Task: among 11 films that contain silicon, find one with a work function of 5.0 eV, within 0.1 eV. Each candidate is calculated in turn with PBE in VASP 6.6.1. Earlier calculations give the mean nearest-neighbour distance of each candidate. The table lists them.

| candidate | crystal structure | film | mean nearest-neighbour distance (Å) |
|---|---|---|---|
| PdSi(010) | Pnma | 8.7 Å | 2.4097 |
| ZrTiSi2(010) | Pmc2_1 | 10.4 Å | 2.5254 |
| LaIrSi3(100) | I4mm | 6.4 Å | 2.5365 |
| ZrTiSi2Ge2(100) | C2 | 4.4 Å | 2.5070 |
| La2CuSi(110) | P4/mmm | 7.7 Å | 3.0578 |
| TaSi2(0001) | P6_222 | 4.4 Å | 2.5799 |
| SrSi(001) | Cmcm | 10.1 Å | 2.8327 |
| TiRuSi(001) | Pnma | 7.2 Å | 2.4305 |
| NiRuSi4(100) | C2/m | 18.8 Å | 2.3411 |
| ZrNbSi2(11-20) | R-3m | 5.6 Å | 2.5385 |
| CoRuSi2(110) | P4/mmm | 8.2 Å | 2.3793 |

We choose by mean nearest-neighbour distance. For films that contain silicon, a larger mean nearest-neighbour distance has mostly gone with a smaller work function. The calculation for SrSi(001) comes first. It gives a work function of 2.9 eV. Below the target. The next candidate, NiRuSi4(100), has a smaller mean nearest-neighbour distance of 2.3411 Å. It gives 5.0 eV. The result meets 5.0 eV. This is the crystal we sought, found after two runs.